This search goes through 10 crystals that contain nickel to find one with a maximum atomic spin moment of 3.458 μB within 0.070 μB. The calculations use WC in SIESTA 5.4.2, one crystal at a time. Before these calculations, all structures were relaxed with PBEsol. The table below gives the density of states near the Fermi level of the candidates, as obtained in earlier calculations.

<table>
<tr><th>candidate</th><th>structure</th><th>DOS within 0.2 eV of the Fermi level (states/eV per atom)</th></tr>
<tr><td>NiPt</td><td>P4/mmm</td><td>1.480</td></tr>
<tr><td>CoNi3</td><td>I4/mmm</td><td>1.284</td></tr>
<tr><td>MnInNi2</td><td>Heusler</td><td>0.662</td></tr>
<tr><td>MnNi</td><td>CsCl type</td><td>0.752</td></tr>
<tr><td>MnFeCo4Ni2</td><td>P3m1</td><td>1.122</td></tr>
<tr><td>Fe2CoNiB2</td><td>Cm</td><td>0.876</td></tr>
<tr><td>Co2Ni2PdPt3</td><td>P4mm</td><td>1.260</td></tr>
<tr><td>Fe4Ni</td><td>Fmmm</td><td>1.035</td></tr>
<tr><td>FeCo2NiB2</td><td>Fmm2</td><td>1.001</td></tr>
<tr><td>CoNi</td><td>R-3m</td><td>1.071</td></tr>
</table>

In earlier results for crystals that contain nickel, crystals with a higher density of states near the Fermi level were mostly found to have a smaller maximum atomic spin moment. This is taken into account when selecting the next candidate. We start with Fe4Ni, which gives 2.431 μB. To bring the value up, we go to a lower density of states near the Fermi level. The candidate MnNi, at 0.752 states/eV per atom, gives 3.423 μB. This crystal therefore meets the requirement, which completes the search.